### Surface energy among films with (11-20) faces

The aim is to identify, among 10 films with (11-20) faces, a crystal whose surface energy is 0.247 J/m² within 0.040 J/m². Calculations with PBE in VASP are performed on one candidate at a time.

Earlier calculations provide the mean nearest-neighbour distance of each candidate, as listed in the following table.

```
candidate           crystal structure   film  mean nearest-neighbour distance (Å)
MgCdTe2(11-20)                    R3m  9.3 Å                                 2.79
Sc3InN4(11-20)                   R-3m  4.9 Å                                 2.19
Ag2BrCl(11-20)                   R-3m  6.1 Å                                 2.78
NbVN2(11-20)                     P3m1  9.3 Å                                 1.90
In2SbAs(11-20)                    R3m  4.5 Å                                 2.69
SrPtAs(11-20)                P6_3/mmc  4.3 Å                                 2.63
InNiCu(11-20)                    P3m1  8.7 Å                                 2.56
Ga4As3P(11-20)                    R3m  4.0 Å                                 2.39
Ga4CdAs4Se(11-20)                 R3m  6.2 Å                                 2.48
Sn2Pb3Se3S2(11-20)               R-3m  6.4 Å                                 2.73
```

Among films with (11-20) faces, previous calculations indicate that a larger mean nearest-neighbour distance generally accompanies a lower surface energy. The search is directed accordingly.

The search begins with In2SbAs(11-20), for which the calculation gives 0.298 J/m². Because this value is above the target, the next calculation concerns Sn2Pb3Se3S2(11-20), whose mean nearest-neighbour distance is larger, at 2.73 Å. It returns 0.447 J/m². The calculation for Sn2Pb3Se3S2(11-20) departs from the target rather than approaching it. This indicates that other factors besides the mean nearest-neighbour distance play a part. The search goes on. As the result is too high, MgCdTe2(11-20) is chosen next, its mean nearest-neighbour distance of 2.79 Å being larger. It produces 0.252 J/m². The result matches the target of 0.247 J/m², so this crystal is the one sought, found after three runs.